The volume per atom of 10 crystals of space group Cm is calculated one candidate at a time, with rev-vdW-DF2 in CP2K, until one reaches 22.33 Å³ within 0.60 Å³.

The candidates and their known mean atomic mass are as follows.

| candidate | mean atomic mass (u) |
|---|---|
| GaB3P2N2 | 24 |
| ZrHfTiTe2Se4 | 99 |
| PtSnSe2S2 | 89 |
| HfSeS | 97 |
| Ge5Se7S3 | 67 |
| Se7S | 73 |
| TaMoCN | 76 |
| AlGa2In3N6 | 50 |
| YSc3Al2N6 | 30 |
| Zr4Te5S3 | 92 |

Among crystals of space group Cm, those with a higher mean atomic mass have mostly had a larger volume per atom in earlier results, and the search uses this. Starting with TaMoCN gives a volume per atom of 10.65 Å³. The value lies below the target, so ZrHfTiTe2Se4 is chosen for its higher mean atomic mass, 99 u. It yields 26.31 Å³. The last two results, joined by a straight line, suggest a mean atomic mass of about 93 u. The nearest candidate still available is Zr4Te5S3 at 92 u. It gives 28.29 Å³. The rule of thumb fails for Zr4Te5S3, whose result lies further from the target. The mean atomic mass is not the only factor. Since the value is too high, a candidate with a lower mean atomic mass is chosen. PtSnSe2S2 (89 u) gives 22.88 Å³. PtSnSe2S2 gives 22.88 Å³, which meets the target. The search took four runs.